Finding the biaxial strain in the (10-10) plane that gives Ga2CS (P3m1) the wanted density

Here the target is a density of 4.76 g/cm³ for Ga2CS (P3m1), within 0.01 g/cm³, and the quantity we vary is the biaxial strain in the (10-10) plane. Calculations are done with LDA in VASP. Keep in mind that calculations are available only at 0, +1.2, +2.4 and +3.6 %, so the answer has to be one of these settings.

At +1.2 %, the first calculation yields 4.85 g/cm³.

So far the result is too high. Recall that stretching a crystal usually lowers its density. Following that, we try +2.4 % next and obtain 4.76 g/cm³. This meets the target of 4.76 g/cm³ within the tolerance, so no further runs are needed.